## The search for a given formation energy among crystals that contain zirconium

Among 11 crystals that contain zirconium, one with a formation energy of -1.00 eV/atom within 0.08 eV/atom is sought. Candidates are calculated one after the other with PBE using VASP 6.6.1.

Earlier calculations provide the mean nearest-neighbour distance for every candidate. These values are collected below.

| candidate | structure | mean nearest-neighbour distance (Å) |
|---|---|---|
| Zr5HfN6 | P-6m2 | 2.290 |
| Zr2HfSe6 | I4/mmm | 2.846 |
| ZrTaNb2N4 | R3m | 2.213 |
| ZrTiSiSnO8 | I-4m2 | 1.847 |
| Zr3HfO8 | P2 | 2.054 |
| ZrSnO4 | P2/c | 2.075 |
| Zr2HfSnO8 | Amm2 | 2.057 |
| Zr2AuSbO6 | P4/mmm | 2.215 |
| ZrWMoC2 | R3m | 2.162 |
| Zr2Ge2TeO | P4mm | 2.637 |
| ZrHf2RuN4 | Pmmm | 2.220 |

In selecting candidates, use is made of the observation, based on earlier results for crystals that contain zirconium, that a larger mean nearest-neighbour distance is mostly associated with a higher formation energy. The calculation for ZrTiSiSnO8, taken first, gives -2.48 eV/atom. Since the result falls short of the target, the next candidate is chosen with a larger mean nearest-neighbour distance. This is Zr5HfN6, with a mean nearest-neighbour distance of 2.290 Å, and its calculation yields -1.72 eV/atom. Linear estimation from the two latest results indicates a mean nearest-neighbour distance of about 2.710 Å. Of those remaining, Zr2Ge2TeO (2.637 Å) is the nearest, and it gives -0.99 eV/atom. For Zr2Ge2TeO, the result of -0.99 eV/atom meets the target of -1.00 eV/atom, so the search concludes after three runs.